Search over share of Sn replaced by Ge for a chosen lattice parameter a of SiSn (wurtzite)

Using PBE in CP2K 2026.2, I search for the share of Sn replaced by Ge that gives SiSn (wurtzite) a lattice parameter a of 4.224 Å, with a tolerance of 0.020 Å. In this workflow I am limited to the settings 0, 16.7, 50, 83.3 and 100 %.

My first run is at 0 % and gives 4.288 Å. Because the first run, at the end of the range, gave a value that was too high, I could only move in one direction. I chose 50 % and obtained 4.119 Å. A straight line through the last two runs reaches the target at about 19 %. The nearest available setting is 16.7 %, which gives 4.232 Å. The value is within the tolerance, which completes the search in three runs.